### Which of the crystals that contain silicon has the wanted minimum direct gap?

Out of 8 crystals that contain silicon, we wanted the one whose minimum direct gap is 1.31 eV, give or take 0.20 eV. Each candidate was calculated in turn with PBE, using GPAW. Previous calculations provide the mean nearest-neighbour distance of all candidates, as follows:

```
candidate  structure  mean nearest-neighbour distance (Å)
MgSiO3           R3c                                 1.83
Si3Ge             Pm                                 2.38
SiGe2          I-4m2                                 2.44
Si3Ge2            Cm                                 2.39
Si2GeS6         C222                                 2.17
ZrSiO4         F-43m                                 1.69
SiPbB2O6         R-3                                 1.55
HfSi3O8           P3                                 1.66
```

Earlier results for crystals that contain silicon show that those with a larger mean nearest-neighbour distance mostly have a smaller minimum direct gap. That gives a sensible way to choose which candidate to try.

Starting with SiGe2, the calculated minimum direct gap is 0.55 eV. The result is below the target. I therefore moved to a crystal with a smaller mean nearest-neighbour distance, namely Si3Ge (2.38 Å), which gives 0.66 eV. The value is too low. Going to a smaller mean nearest-neighbour distance leads to Si2GeS6 at 2.17 Å, which gives 1.26 eV. That is close enough to 1.31 eV, so the search stops with this crystal.